The task was to determine the thickness of a film with (100) faces that brings the surface energy of RuSe2 (Pnnm) to 1.481 J/m² within 0.005 J/m². I used PBE in GPAW 26.7.0 for this. The calculations can only be carried out at 4.9, 7.4, 9.8 and 12.3 Å, so the answer is limited to these settings.

I began at 4.9 Å, which gave 1.545 J/m². With the extreme setting of the first run giving too high a result, every remaining candidate lay on a single side of it. Of these, 9.8 Å was tried next, and the calculation returned 1.450 J/m². The results at 4.9 Å and 9.8 Å bracket the target. The next run, at 7.4 Å between them, gave 1.478 J/m². As this is within the tolerance, no further runs were needed. The search took three runs in total.